I go through 9 crystals that contain selenium one by one, calculating the heat capacity at 300 K with PET-OMAD-S in UPET, until one is within 0.1 J/(K·mol of atoms) of 24.1 J/(K·mol of atoms).

Table of mean nearest-neighbour distance for the candidates, taken from earlier calculations:

```
candidate,structure,mean nearest-neighbour distance (Å)
Cd4Se3S,P-43m,2.574
MgZnSeS,P3m1,2.418
MgZnSe2,P-4m2,2.482
Zn3HgSe4,P-43m,2.474
Ca4TeSe3,Pm-3m,2.993
RbLiSe,P4/nmm,2.898
CaSe,P6_3/mmc,2.867
Ca3PbSe4,Pm-3m,2.971
KNa7Se4,P-43m,2.956
```

I go by a trend from earlier results for crystals that contain selenium: the ones with a larger mean nearest-neighbour distance mostly also have a higher heat capacity at 300 K.

First candidate: Ca4TeSe3. Its heat capacity at 300 K comes out as 24.6 J/(K·mol of atoms). Too high, so next a crystal with a smaller mean nearest-neighbour distance: CaSe, at 2.867 Å. It gives 24.1 J/(K·mol of atoms). This crystal meets the target of 24.1 J/(K·mol of atoms), and the search is over.